### Adjusting pressure to reach a target lattice parameter a in TaNb2V2N5 (R3m)

Goal: find the pressure at which the lattice parameter a of TaNb2V2N5 (R3m) equals 3.0208 Å to within 0.0010 Å. Method: PBE calculations in VASP. The available settings are 0, 2, 4, 6 and 8 GPa. Values between them cannot be run.

We start at 0 GPa. The result is 3.0457 Å. At this point the result is too high. It is known that pressure usually shortens the lattice parameters. Applying this, the next setting is 2 GPa, and the run gives 3.0388 Å. The linear estimate from the last two runs is about 7.2 GPa. At 8 GPa, the nearest available setting, the result is 3.0202 Å. No further runs are needed, because this value is within the tolerance. In total, the search took three runs.